**WTe2 (single layer): finding the share of W replaced by Nb that gives a target density of states near the Fermi level**

This section finds the share of W replaced by Nb that gives WTe2 (single layer) a density of states near the Fermi level of 0.688 states/eV per atom, within 0.030 states/eV per atom. All runs used PBEsol as implemented in GPAW. Only 25, 50, 75 and 100 % are available as settings for the runs.

At 75 %, the result is 0.866 states/eV per atom. The value is too high, and one run does not show which way to go. A run at 100 % gives 0.880 states/eV per atom. The value moved away from the target. The next run, at 50 % on the other side, gives 0.690 states/eV per atom. This lies within the tolerance, which ends the search after three runs.